Searching films that contain copper for a target work function

Here there are 12 films that contain copper, and the goal is the one whose work function comes to 4.693 eV, within 0.040 eV. Each candidate is calculated separately with PBEsol, using VASP. Earlier calculations provide the mean nearest-neighbour distance for all of the candidates, collected in this table:

```
candidate,crystal structure,film,mean nearest-neighbour distance (Å)
Cu5Pt(001),P2/m,12.5 Å,2.52
NiCu(110),CsCl type,9.8 Å,2.40
TiCuRuW(110),P4mm,8.8 Å,2.53
LaCu2Sn2(100),P4/nmm,4.5 Å,2.68
MnAl2Cu(110),P4/mmm,5.9 Å,2.54
LaCu2Ge2(100),I4/mmm,6.3 Å,2.55
CoCuPt(11-20),P3m1,5.3 Å,2.40
CoCuSiGe(010),Pmc2_1,11.5 Å,2.31
CuO(101),P4_2/mmc,7.6 Å,1.86
Al2CuRu(110),P4/mmm,6.4 Å,2.55
CoNi2Cu2(110),I4/mmm,6.9 Å,2.39
GdAl3Cu(100),I4mm,6.2 Å,2.55
```

What guides the choice is a trend in earlier results for films that contain copper: where the mean nearest-neighbour distance is larger, the work function is mostly smaller.

The first candidate is CoNi2Cu2(110), with a work function of 4.810 eV.

The result is too high, so a crystal with a larger mean nearest-neighbour distance comes next: NiCu(110), with a mean nearest-neighbour distance of 2.40 Å. It gives 5.074 eV.

The rule of thumb let us down with NiCu(110), whose result moved away from the target. The mean nearest-neighbour distance is only part of the picture, and we continue. We're above the target, so we pick LaCu2Ge2(100), whose mean nearest-neighbour distance of 2.55 Å is larger. That gives 3.996 eV.

The value is too low. The next choice is therefore Cu5Pt(001), which has a smaller mean nearest-neighbour distance of 2.52 Å, and its result is 4.995 eV.

The value lies above the target. A crystal with a larger mean nearest-neighbour distance should help, so MnAl2Cu(110) (2.54 Å) is next, giving 4.717 eV.

This is the one we wanted, and the search ends after five runs.